**Volume per atom of NaCNO (R3m) as a function of biaxial strain in the (0001) plane**

Target: a volume per atom of 13.825 Å³ for NaCNO (R3m), within 0.030 Å³. Setting varied: biaxial strain in the (0001) plane. Method: PBEsol in SIESTA. For this question, the choice is limited to -1.5, -0.75, 0, +0.75 and +1.5 %, since those are the only settings at which runs are possible.

The first run, at 0 %, gives 14.148 Å³. At this point the result is too high. It is known that stretching a crystal usually gives it more volume. Following that, the next run uses −0.75 %, and the value there is 13.985 Å³. From a linear estimate through the last two points, the target should be reached at roughly −1.49 %. Running at the nearest setting, −1.5 %, gives 13.825 Å³. This falls inside the tolerance, so no further runs are needed. In total the search took three runs.